Volume per atom of Ga2AsP (P3m1) as a function of biaxial strain in the (0001) plane

The objective is a volume per atom of 20.5 Å³ for Ga2AsP (P3m1), to within 0.1 Å³, by adjusting the biaxial strain in the (0001) plane. Each run is an LDA calculation in CP2K. Only the following settings can be evaluated: -3, -1.5, 0, +1.5 and +3 %.

The search begins at 0 %, which gives 20.9 Å³. The value so far is too high. Since stretching a crystal usually gives it more volume, the next run uses -1.5 %, which gives 20.4 Å³. This satisfies the tolerance, and the search is concluded.